Among 10 crystals of space group C2/m, we look for one with a formation energy of −1.9071 eV/atom, to within 0.0800 eV/atom. Candidates are calculated one after another with PBE in Quantum ESPRESSO 7.5.

For each candidate, the mean nearest-neighbour distance is already available from previous calculations:

\begin{tabular}{lr}
\hline
candidate & mean nearest-neighbour distance (Å) \\
\hline
NbAlO4 & 1.88 \\
MgZn2Hg2O5 & 2.15 \\
NbW6 & 2.75 \\
HfIrMo2O8 & 2.01 \\
YSc5N6 & 2.24 \\
WP2 & 2.40 \\
Li2CoRhO4 & 2.00 \\
Ta2CN & 2.20 \\
NiWSi4 & 2.38 \\
LaScCu2O4 & 1.94 \\
\hline
\end{tabular}

Among crystals of space group C2/m, a larger mean nearest-neighbour distance has mostly gone with a higher formation energy in earlier results. The search uses this as a guide. We start with LaScCu2O4. The result is −2.2859 eV/atom. The value is below the target. The next candidate, HfIrMo2O8, has a larger mean nearest-neighbour distance of 2.01 Å and yields −1.9363 eV/atom. This is the crystal that was looked for. The search took two runs.